# Finding the pressure at which AlBP2 (P-4m2) reaches a given minimum direct gap

The target is a minimum direct gap of 0.62 eV for AlBP2 (P-4m2), within 0.01 eV, and the setting to find is the pressure. The runs used PBE+D3(BJ) in CP2K. The available settings for runs are 0, 5, 10 and 15 GPa, and no others.

The first setting is 0 GPa. The result is 0.72 eV. With the first run at the limit of the range giving a value that was too high, every remaining setting lies on one side of it. Next in line was 5 GPa, which gave 0.62 eV. That is within the tolerance of the target, so the search ends here.